This section reports on a search for the biaxial strain in the (001) plane at which Si2Ge3Sn (I-4m2) attains a strain normal to the plane of −1.1 %, with a tolerance of 0.1 %. All runs use PBE in CP2K. It should be noted that results can be obtained only at -1.5, -0.75, +0.75 and +1.5 %.

The initial run was made at −0.75 % and produced 0.5 %.

It is established that a crystal that is stretched in a plane usually gets thinner across it. Given that the value so far is too high, the next setting to examine is +0.75 %, and its result is −0.5 %.

A linear estimate from the last two results places the target at about +1.65 %. The run was made at +1.5 %, the closest setting available, and yielded −1.1 %.

The search is therefore complete, having required three runs in total.